Among 10 films with (010) faces, one with an electron affinity of 1.749 eV, within 0.080 eV, is sought. Candidates are calculated one at a time with PBE in GPAW.

For each candidate, the mean nearest-neighbour distance is known from earlier calculations:

\begin{tabular}{lrrr}
\hline
candidate & crystal structure & film & mean nearest-neighbour distance (Å) \\
\hline
Al3AsP2(010) & Imm2 & 5.9 Å & 2.38 \\
BaCl2(010) & Pnma & 9.4 Å & 3.07 \\
HfTiS4(010) & Pc & 6.2 Å & 2.36 \\
Si2N2O(010) & Cmc2\_1 & 5.5 Å & 1.65 \\
HfSiO4(010) & Cmmm & 13.1 Å & 1.87 \\
SnO2(010) & Pbcn & 5.8 Å & 2.01 \\
Al4SbAsP2(010) & Cm & 8.1 Å & 2.41 \\
KCdCl3(010) & Pnma & 8.1 Å & 2.61 \\
Al2In2BP5(010) & Cm & 7.7 Å & 2.24 \\
Ga3SbAs2(010) & Imm2 & 12.5 Å & 2.53 \\
\hline
\end{tabular}

In earlier results for films with (010) faces, mean nearest-neighbour distance and electron affinity mostly move in opposite directions, a larger mean nearest-neighbour distance coming with lower values of electron affinity. The next candidate is chosen accordingly.

The first result, for SnO2(010), is 6.239 eV.

The value is too high, so BaCl2(010) is tried next for its larger mean nearest-neighbour distance of 3.07 Å. It gives 1.798 eV.

This crystal is the one looked for, found after two runs.